### Biaxial strain in the (0001) plane as a control on the strain normal to the plane of TiTaN2 (P-6)

The task was to find the biaxial strain in the (0001) plane that brought the strain normal to the plane of TiTaN2 (P-6) to 0.7 %, within 0.1 %. Calculations were done with PBEsol in VASP. Runs were possible only at -1.5, -0.75, +0.75 and +1.5 %.

At +1.5 %, the first result was −0.6 %. So far the value had been too low. As a crystal that is stretched in a plane usually gets thinner across it, the search continued at +0.75 %, where the result was −0.3 %. Following a straight line through the previous two runs to about −1.75 %, we ran at the nearest setting, −1.5 %, and obtained 0.7 %. This was within the tolerance, and the search ended after three runs.